Which pressure gives HfAg2MoF12 (Cmmm) the density we want?

The task is to find the pressure at which HfAg2MoF12 (Cmmm) has a density of 5.627 g/cm³, within 0.030 g/cm³. I use rev-vdW-DF2 in CP2K for the calculations. Keep in mind that the calculations cover just 0, 1.5, 3 and 6 GPa. Values in between were not computed.

The first calculation is at 0 GPa. It gives 4.956 g/cm³. The current result is too low. I use the fact that pressure raises the density to choose the side, and run 3 GPa. The result is 5.380 g/cm³. By a straight line through the two most recent points, the target lies at about 4.7 GPa. At 6 GPa, the closest setting I can use, I get 5.641 g/cm³. This is close enough. The answer is 6 GPa, with 5.641 g/cm³.